To find the share of Si replaced by Sn at which ZrSi3O8 (Fmm2) had a volume per atom of 20.917 Å³, within 0.500 Å³, a series of SevenNet-l3i5 calculations was run in SevenNet 0.13.0. Runs could be performed only at 0, 33.3, 66.7 and 100 %.

The first value obtained, at 66.7 %, was 27.267 Å³.

Too high a value had been obtained, and with only one run the direction was unclear. At 0 %, the second run gave 21.008 Å³. That value was close enough to 20.917 Å³, and no further runs were made. In total the search took two runs.